We look for the biaxial strain in the (001) plane that brings the volume per atom of MgZn4O5 (C2/m) to 9.583 Å³, within 0.007 Å³, using PBEsol calculations in VASP. We can compute the crystal only at -1.5, -1, -0.5 and 0 %.

A first calculation at -1.5 % yields 9.531 Å³. The value so far is too low. Since stretching a crystal usually gives it more volume, the next run moves to -0.5 %, which gives 9.627 Å³. Drawing a straight line through the two latest points puts the target near -0.96 %. At -1 %, the nearest setting we can use, the value is 9.579 Å³. The run at -1 %, with 9.579 Å³, meets the target of 9.583 Å³. The search takes three runs.